**Determination of the pressure that sets the band gap of BaTe (rock salt)**

Target: a band gap of 1.13 eV for BaTe (rock salt), within 0.03 eV. Parameter: pressure. Method: PBE in the unnamed code. Settings other than -2, -1, 0, 0.3, 0.7, 1.5, 3, 5, 7.5 and 10 GPa cannot be run.

The search starts at 3 GPa, with a result of 1.47 eV.

The value is too high, and the direction of change is not yet known, so a second run is made at 1.5 GPa, giving 1.56 eV.

The linear estimate is 8.67 GPa. The next run is therefore at 7.5 GPa, and it gives 1.24 eV.

A straight line through the last two points meets the target at about 9.56 GPa, so the next run is at 10 GPa, the nearest available setting. It gives 1.12 eV.

This meets the target of 1.13 eV within the tolerance, and the search stops here.